Our target is a band gap of 2.91 eV for Si2GeN4 (R3m), within 0.01 eV. We vary the pressure and calculate each setting with TPSS in VASP. We restrict the search to 0, 4, 8 and 16 GPa, since these are the only settings at which a run is possible.

A first calculation at 8 GPa gives 2.80 eV.

Too low. With only one run we lack a direction, so we calculate at 0 GPa and find 2.68 eV.

We fit a straight line to the last two runs and read off about 15.3 GPa. The run at 16 GPa, nearest to that, gives 2.91 eV.

With this value inside the tolerance, the search is complete after three runs.